A search was made for the strain along [100] under uniaxial stress at which the volume per atom of BeO (P4_2/mnm) equals 7.11 Å³ to within 0.01 Å³, using LDA as implemented in VASP. Only the settings 0, +1.5, +3 and +4.5 % can be examined, as the runs are restricted to these values.

A first run at 0 % produces 6.96 Å³.

It is known that stretching a crystal usually gives it more volume. As the result so far was too low, the search continued with +3 %, yielding 7.06 Å³.

A linear estimate based on the two most recent runs places the target near +4.5 %, so the next calculation is made at +4.5 %, the closest available setting. It yields 7.11 Å³.

This is close enough to the target of 7.11 Å³, and the search ended after three runs.